Which share of Te replaced by I gives HfTeSe (sheet) a film height of 3.40 Å? A result within 0.01 Å counts as a hit. Runs are made with PBEsol in GPAW. The calculations can be done only at 0, 8.33, 14.29 and 25 %.

A first run at 25 % gives 3.44 Å. The first run used the setting at one end of the range, and its result was too high. Only settings on one side of it are left. The next run uses 14.29 %. It gives 3.42 Å.

A straight line through the last two runs reaches the target at about 3.6 %. The nearest available setting is 0 %. It gives 3.35 Å. Draw a straight line through the last two results. It meets the target near 10.2 %. The closest setting we can use is 8.33 %, which gives 3.40 Å. The tolerance is met. The search took four runs in total.